Target: an ionisation energy of 5.85 eV ± 0.05 eV. Candidates: 11 sheets that contain platinum. Method: PBEsol, VASP 6.6.1, one candidate per run.

Earlier calculations give the following values of mean nearest-neighbour distance for the candidates.

| candidate | mean nearest-neighbour distance (Å) |
|---|---|
| Pt3Te2Se2S2 | 2.4606 |
| ZrPtSe2S2 | 2.4541 |
| Hf4PtSnS12 | 2.4606 |
| PdPtS4 | 2.3703 |
| Pt3Te2Se4 | 2.5356 |
| HfPtSe4 | 2.5541 |
| Pt3Se4S2 | 2.4404 |
| Pt3Te4S2 | 2.5097 |
| ZrPtSe4 | 2.5621 |
| PtSn2Se4S2 | 2.5249 |
| Pt2Se3S | 2.4439 |

Earlier work on sheets that contain platinum shows that a larger mean nearest-neighbour distance is mostly found together with a lower ionisation energy, and this is used to direct the search. The search starts with PdPtS4, which gives 6.29 eV. The result exceeds the target. The next candidate therefore has a larger mean nearest-neighbour distance: Pt3Se4S2 (2.4404 Å), which gives 5.86 eV. The crystal sought has thus been found, and the search is complete.